We want the biaxial strain in the (110) plane at which Al4CuRu (P4/mmm) has an in-plane stress of −1.4 GPa, give or take 0.3 GPa. I used PBEsol in GPAW to find it. Any run would have to use one of -1.5, -0.75, +0.75 and +1.5 %.

The first run, at −1.5 %, gives −3.2 GPa. The current value is too low. The relevant fact here is that more stretching needs more tensile stress. Following it, the next setting is +0.75 %. That run gives 1.5 GPa. The linear estimate from the last two runs is about −0.64 %. I used −0.75 %, the closest setting, and got −1.5 GPa. That result meets the target within the tolerance. No further runs are needed.